Pressure as a control on the maximum zone-centre phonon frequency without LO shift of GdN (rock salt)

We sought the pressure at which the maximum zone-centre phonon frequency without LO shift of GdN (rock salt) reached 225 cm⁻¹ to within 3 cm⁻¹, using SevenNet-l3i5 calculations in SevenNet. The search was limited to the settings for which runs were possible, namely 0, 4, 8 and 12 GPa.

Starting at 0 GPa, we obtained 203 cm⁻¹.

Because the first run, at an extreme setting, already gave a value that was too low, the search could only move in one direction. 4 GPa came next and gave 225 cm⁻¹. It was within the tolerance, so the search stopped there.